### On the biaxial strain in the (001) plane at which CsKH2F4 (I422) attains a set volume per atom

At which biaxial strain in the (001) plane does the volume per atom of CsKH2F4 (I422) come to 16.15 Å³, within 0.03 Å³? Calculations with r2SCAN, run in VASP 6.6.1, are used to answer this. Calculations are possible at -1.5, -0.75, 0, +0.75 and +1.5 % and at no other setting.

A first run at -1.5 % gives 15.88 Å³.
So far the result is too low. It is known that stretching a crystal usually gives it more volume. The next setting was therefore 0 %, which gave 16.16 Å³.
The target of 16.15 Å³ is met within the tolerance. The search is complete after two runs.